I am looking for a crystal among 10 crystals of space group Pm whose bulk modulus is 30 GPa, give or take 1 GPa. Each candidate is calculated separately with PBE+D3(BJ) in VASP 6.6.1. I collected the mean nearest-neighbour distance of the candidates from earlier calculations in the following table.

| candidate | mean nearest-neighbour distance (Å) |
|---|---|
| GaIn3Te4 | 2.74 |
| In4Se3S | 2.62 |
| W2Mo2SeS7 | 2.41 |
| GaIn3S4 | 2.46 |
| ZnSn5O6 | 2.15 |
| NbInP2Br2 | 2.53 |
| GaIn3Se4 | 2.59 |
| Al4Te2SeS | 2.46 |
| Ga3InSe4 | 2.49 |
| GaIn3TeSe3 | 2.62 |

Earlier results for crystals of space group Pm show that those with a larger mean nearest-neighbour distance mostly have a lower bulk modulus. This relation guides the choice among the candidates.

First run: NbInP2Br2, giving 25 GPa. Below the target, so next comes GaIn3S4, whose mean nearest-neighbour distance is smaller at 2.46 Å. It gives 31 GPa. GaIn3S4 reaches 31 GPa, close enough to 30 GPa, and ends the search.